# Locating the wanted ionisation energy among films that contain gallium

The search covers 13 films that contain gallium and looks for an ionisation energy of 4.714 eV within 0.080 eV. Each candidate is calculated in turn with PBEsol in Quantum ESPRESSO.

Earlier calculations give the band gap of each candidate:

```
candidate          crystal structure                     film  band gap (eV)
Ga2AsP(11-20)                   P3m1                    3.9 Å          1.832
ScGa3O6(0001)                      –   9 Å, Sc at the surface          2.574
Al2GaInSb4(11-20)                R3m                    8.8 Å          0.670
Al2GaAsP2(11-20)                P3m1                    3.9 Å          1.931
Al5GaO9(0001)                      –  13 Å, Ga at the surface          4.016
Al2Ga2GeO8(001)                 C2/m                   15.2 Å          1.478
Ga5SbAs2P2(010)                   Cm                    6.0 Å          0.147
Al2GaIn2P5(010)                   Cm                    4.0 Å          1.915
AlGaCu2O4(10-10)               P-3m1                    7.6 Å          0.902
Ga2O3(0001)                     R-3c                    6.7 Å          3.137
GaAgO2(110)                    I-42d                    5.4 Å          0.955
AlGaInN3(100)                   P2_1                    4.9 Å          0.820
AlGaIn3P5(010)                  Imm2                    8.1 Å          1.098
```

The choice is guided by earlier results for films that contain gallium: a larger band gap there mostly comes with a higher ionisation energy.

1. Al2GaIn2P5(010) comes first and gives 5.700 eV.
2. The result lies above the target, so the search moves to a smaller band gap. Al2GaInSb4(11-20), at 0.670 eV, gives 4.755 eV.

The crystal therefore meets the target 4.714 eV, which completes the search.